Finding the pressure that gives TlS (I4/mcm) a prescribed mean nearest-neighbour distance

Calculations with PBEsol in CP2K are used to determine the pressure at which the mean nearest-neighbour distance of TlS (I4/mcm) equals 2.7311 Å, within 0.0040 Å. It is assumed that runs are possible at 0, 2, 4 and 8 GPa and at no other settings.

A starting value of 2.6927 Å is obtained at 8 GPa. It is known that pressure usually brings the atoms closer together. With the current value too low, the setting is therefore moved to 2 GPa, and 2.7392 Å is obtained.

The target is seen to lie between the results at 2 GPa and 8 GPa, so 4 GPa, which lies between them, is tried next. It gives 2.7201 Å. The search is ended without success. Although 2.7311 Å is bracketed by the results for 2 GPa and 4 GPa, both lie outside the tolerance. The best available setting is 2 GPa, with 2.7392 Å, while interpolation suggests that the target would be reached at about 2.8 GPa.